This part searches for a value of the biaxial strain in the (100) plane that brings the density of BiSBr (Pnma) to 6.861 g/cm³. Results within 0.020 g/cm³ count as a match. The method is PBE+D3(BJ), and the program is VASP. The set of possible settings is -4.5, -3, -1.5 and 0 %, and no others can be run.

I started at 0 %. This gives 6.629 g/cm³.

So far the result is too low. Since stretching a crystal usually lowers its density, the next setting should be -3 %. The run with -3 % gives 6.871 g/cm³. The result matches 6.861 g/cm³ within the tolerance. So the search stops after two runs.